At which share of Ca replaced by Sr does the volume per atom of Ca3SbN (Pm-3m) come to 27.134 Å³, within 0.200 Å³? Calculations with PET-OMAD-S in UPET 0.3.1 answer this. Runs are available only at the following settings: 0, 33.3, 66.7 and 100 %.

The search starts at 0 %, which gives 22.145 Å³. A first run at the edge of the range gave too low a value. There is nothing further out to try, so the search moves inward to 66.7 %, which yields 25.392 Å³. The direction was right, but the step was too small. At 100 %, further along, the result is 27.011 Å³. This is close enough to 27.134 Å³, so no further runs are needed.